Which of these 12 crystals of space group R3 reaches a minimum optical phonon frequency of 92.16 cm⁻¹, within 6.00 cm⁻¹? Candidates are calculated singly with PET-MAD-S 1.6 in UPET. Below, bulk modulus for each candidate, taken from earlier calculations.

```
candidate,bulk modulus (GPa)
K6NbPSe8,17.0
Si3Ge3N8,243.7
AlGa5As6,65.6
K6TaNbSe8,17.2
Ga2BN3,237.5
Ga3Pd4Si,139.1
Al3GaPd4,140.4
Zr3Si3N8,167.2
Hf3Si3N8,153.5
Ga7As3P4,70.6
Pt4Pb7Sb,76.0
K3SI,12.5
```

Use the trend found earlier for crystals of space group R3: a higher bulk modulus mostly means a higher minimum optical phonon frequency.

Calculating Si3Ge3N8 first yields a minimum optical phonon frequency of 177.22 cm⁻¹. The result is above the target, so we move to a lower bulk modulus and take Al3GaPd4, at 140.4 GPa. Result: 111.97 cm⁻¹. This is too high, so a crystal with a lower bulk modulus comes next: Pt4Pb7Sb, with a bulk modulus of 76.0 GPa. It gives 15.85 cm⁻¹. By a straight line through the last two points, the target needs a bulk modulus near 127.1 GPa. Ga3Pd4Si, with 139.1 GPa, is closest among the rest and yields 94.15 cm⁻¹. The search ends here: this crystal is the one sought, after four runs.